Which of the crystals that contain tantalum has the wanted bulk modulus

From 10 crystals that contain tantalum, find one with a bulk modulus of 144.3 GPa, to within 5.0 GPa. Candidates are calculated singly with PET-OMat-S+D3(BJ) in UPET 0.3.1. The formation energy of each candidate is known from earlier calculations:

| candidate | formation energy (eV/atom) |
|---|---|
| TaNbSb2 (C2) | -0.0833 |
| YTaCl8 (P2) | -1.9575 |
| TaNb2P3 (Cm) | -1.0436 |
| TaReS4 (Pm) | -0.9825 |
| TaCu3TeSe3 (R3m) | -0.3568 |
| TaNbSb2 (P1) | -0.0825 |
| TaBiBr8 (P2/m) | -1.0352 |
| ScTaCl8 (P2) | -1.9002 |
| TaGaCl8 (P2) | -1.5295 |
| TaNbBi2 (C2) | 0.4580 |

Earlier results for crystals that contain tantalum show that those with a higher formation energy mostly have a higher bulk modulus. This guides the choice of the next candidate.

The first candidate is TaReS4, with a bulk modulus of 64.7 GPa.

To bring the value up, TaNbSb2 (P1) is taken next, since its formation energy is higher (-0.0825 eV/atom). The result is 142.5 GPa.

Here the crystal meets the target of 144.3 GPa, and no further candidates need checking.